# Search among films with (11-20) faces for a given electron affinity

The task is to find which of 13 films with (11-20) faces has an electron affinity of 3.33 eV, within 0.10 eV. Single-candidate runs with PBEsol in Quantum ESPRESSO are used.

Table: band gap of the candidates, from earlier calculations.

```
candidate	crystal structure	film	band gap (eV)
HfSiC2(11-20)	R3m	11.5 Å	0.484
BiSb(11-20)	R3m	6.7 Å	0.175
AlIn4Sb5(11-20)	R3m	9.1 Å	0.733
CsRbH2(11-20)	R-3m	8.6 Å	2.151
ScZnInO4(11-20)	R3m	8.5 Å	1.901
InAuTe2(11-20)	P3m1	6.8 Å	0.615
Cd5Se2S3(11-20)	R3m	4.2 Å	1.987
AlGa4AsP4(11-20)	R3m	7.8 Å	1.095
Al4SbAs2P(11-20)	R3m	10.2 Å	0.392
Si5Ge(11-20)	P3m1	5.8 Å, H-capped	1.398
ZnCdSeS(11-20)	P3m1	8.1 Å	1.935
AlGaCu2O4(11-20)	P-3m1	7.3 Å	0.946
Ba2SO(11-20)	R-3m	6.2 Å	1.608
```

Earlier results for films with (11-20) faces show that those with a larger band gap mostly have a smaller electron affinity. This guides the choice of candidates.

Al4SbAs2P(11-20) is taken first. Result: 4.64 eV. Too high. Moving to a larger band gap, AlGa4AsP4(11-20) (1.095 eV) is calculated next and gives 4.26 eV. This is too high, so a crystal with a larger band gap is next: Ba2SO(11-20), with a band gap of 1.608 eV. It gives 2.00 eV. By a linear estimate, the target corresponds to a band gap of roughly 1.306 eV. Of those left, Si5Ge(11-20), at 1.398 eV, is the closest and yields 3.39 eV. This meets the target within the tolerance, and the search among the crystals ends here.